**Finding the biaxial strain in the (001) plane at which Zn2Hg2Te3Se (Pm) reaches a target density**

For Zn2Hg2Te3Se (Pm), the aim is to find the biaxial strain in the (001) plane at which the density comes to 6.42 g/cm³, within 0.02 g/cm³, using PBE calculations in GPAW 26.7.0. Only the settings -2, -1, 0, +1 and +2 % were available for the runs.

At 0 %, the first run yields 6.58 g/cm³. It is known that stretching a crystal usually lowers its density. With the present value too high, the next run therefore uses +2 %, which yields 6.41 g/cm³. Since this result is close enough to the target of 6.42 g/cm³, the search ends.